Picking a crystal by volume per atom among crystals of space group R3m that contain nitrogen

Among 10 crystals of space group R3m that contain nitrogen, I looked for one with a volume per atom of 9.4 Å³, give or take 0.3 Å³. Each candidate was calculated separately with PET-OMat-S in UPET.

Known mean atomic mass for all candidates:

```
candidate    mean atomic mass (u)
TiCrCN                      31.47
Sc2Al2In3N7                 41.88
B4AsPN2                     22.14
ScAl2InN4                   33.72
GaB4PN4                     20.00
AlGa6P4N3                   43.66
Zr3CN                       59.94
NbVSiN                      46.48
Y2Sc2InN5                   45.26
AlCuIN                      57.86
```

For crystals of space group R3m that contain nitrogen, earlier results suggest that those with a higher mean atomic mass mostly have a larger volume per atom too. That helps narrow down which candidate to try.

Starting with GaB4PN4, the calculated volume per atom is 8.1 Å³. Too low means going to a higher mean atomic mass. For TiCrCN (mean atomic mass 31.47 u) the result is 9.4 Å³. This one meets the target of 9.4 Å³, so the search ends here after two runs.